A search over biaxial strain in the (001) plane for a target volume per atom of Sc2AlN3 (Immm)

The question here is which biaxial strain in the (001) plane gives Sc2AlN3 (Immm) a volume per atom of 10.655 Å³, within 0.020 Å³. We calculate the volume per atom with PET-OMat-S, using UPET 0.3.1. The calculations are possible at -0.5, 0, +0.5 and +1 % and at no other setting.

The first run, at +0.5 %, gives 10.685 Å³. The current value is too high, and stretching a crystal usually gives it more volume. The next setting is therefore 0 %. It returns 10.603 Å³. The search ends here without a setting that works. Between 0 % and +0.5 % the result crosses 10.655 Å³, but both values fall outside the tolerance. Of the two, +0.5 % comes closest with 10.685 Å³. A straight line between them hits the target at roughly +0.32 %.